At which biaxial strain in the (010) plane does the mean nearest-neighbour distance of AlGaInN3 (Cmc2_1) come to 1.9587 Å, within 0.0004 Å? Calculations with CHGNet 0.3.0 in the chgnet package are used to answer this. Runs can be performed at 0, +0.5, +1 and +1.5 %, and at no other setting.

A first calculation at +0.5 % gives 1.9537 Å. It is known that stretching a crystal usually moves its atoms apart. As the value was too low, the search moved to +1 %, and the result was 1.9564 Å. The linear estimate from the last two runs is about +1.43 %. The run is made at +1.5 %, the nearest available setting, and gives 1.9589 Å. This lies within the tolerance of the target value, and the search ends here.

The following table summarizes every run described in the text, in the sequence in which it was performed.

```
strain (%)  mean nearest-neighbour distance (Å)
0.5                                      1.9537
1                                        1.9564
1.5                                      1.9589
```